# Tuning the mean nearest-neighbour distance of PbSe (single layer) by biaxial strain in its plane

Looking for the biaxial strain in its plane that gives PbSe (single layer) a mean nearest-neighbour distance of 2.804 Å (within 0.002 Å). Using r2SCAN in VASP. The available settings are -1.2, 0, +1.2 and +2.4 %. Nothing in between can be run.

Run 1, at 0 %, gives 2.792 Å.

Too low. One run does not show which way to go. Second run at +2.4 %: 2.771 Å.

By a straight line through the last two points, the target lies at about -1.4 %. The run at -1.2 %, the closest setting available, gives 2.803 Å.

Close enough to 2.804 Å. Search done after three runs.

Here are the runs in the order they were done.

```json
[
  {"strain (%)": 0, "mean nearest-neighbour distance (Å)": 2.792},
  {"strain (%)": 2.4, "mean nearest-neighbour distance (Å)": 2.771},
  {"strain (%)": -1.2, "mean nearest-neighbour distance (Å)": 2.803}
]
```